### Finding the strain along [001] under uniaxial stress at which Ge2Sb2Te5 (Cm) reaches a target density

Using VASP at the PBE level, I search for the strain along [001] under uniaxial stress that brings the density of Ge2Sb2Te5 (Cm) to 5.82 g/cm³, with a tolerance of 0.01 g/cm³. For this question I was limited to -3, -1.5, 0, +1.5 and +3 %.

My first run, at 0 %, gives 5.89 g/cm³. At this point my result was too high. It is known that stretching a crystal usually lowers its density, so the next setting I chose was +3 %, and it yielded 5.77 g/cm³. Drawing a straight line through the two most recent results, I place the target at about +1.7 %. The calculation at +1.5 %, the closest setting available, yields 5.83 g/cm³. This matches the target of 5.82 g/cm³ within the tolerance, so I stopped the search after three runs.

The following table collects these runs in the order I made them.

```
strain (%)  density (g/cm³)
0                      5.89
3                      5.77
1.5                    5.83
```